Matching a wanted effective hole mass within crystals that contain sodium

Out of 11 crystals that contain sodium, we want the one with an effective hole mass of 1.7 mₑ, within 0.1 mₑ. Candidates are calculated in turn with r2SCAN, using Quantum ESPRESSO 7.5. We used structures already relaxed with PBEsol and did not relax them again.

We already have the band gap for all candidates from earlier calculations. Here they are.

| candidate | structure | band gap (eV) |
|---|---|---|
| NaO | P-62m | 2.399 |
| NaLiS2 | P3m1 | 1.517 |
| NaBr | rock salt | 4.941 |
| Na2IBrO6 | P2_1 | 4.323 |
| Na4CrSO8 | Amm2 | 3.183 |
| NaSrP | P-62m | 1.762 |
| Na6BrClO2 | Fm-3m | 2.591 |
| NaCaP | P-62m | 1.738 |
| BaNaP | P-62m | 1.211 |
| Na4IBr3O12 | R3 | 4.587 |
| NaAg3I4 | P-43m | 2.247 |

The choice follows a trend seen for crystals that contain sodium. Earlier results show that a larger band gap mostly comes with a larger effective hole mass.

First up is Na4CrSO8, which gives 3.8 mₑ. Too high. We move to a smaller band gap and take BaNaP, with 1.211 eV, which gives 0.4 mₑ. From the last two results, a straight line gives a band gap of about 1.965 eV. Closest among the rest is NaSrP at 1.762 eV, which gives 0.4 mₑ. Too low, which points to a larger band gap. Na6BrClO2, at 2.591 eV, gives 1.8 mₑ. The search stops with this crystal, since it is the one we were looking for.